The target is a mean nearest-neighbour distance of 2.004 Å ± 0.003 Å for GaIn3N4 (R3m). The thickness of a film with (11-20) faces is varied, and each setting is evaluated with PET-MAD-S 1.6+D3(BJ) in UPET. The runs are restricted to the settings 3.4, 5.2, 6.9 and 8.6 Å.

An initial calculation at 8.6 Å resulted in 2.028 Å. A value that was too high was obtained with the first run, which used an extreme setting. Settings on one side only are left to be tried. 6.9 Å was run next and yielded 2.015 Å. The last step went in the right direction but not far enough, so the next run was made further on, at 3.4 Å. It gave 1.960 Å. Since the target is bracketed by the runs at 3.4 Å and 6.9 Å, the next run was placed at 5.2 Å, giving 2.002 Å. This is within the tolerance of the target, and the search was ended after four runs.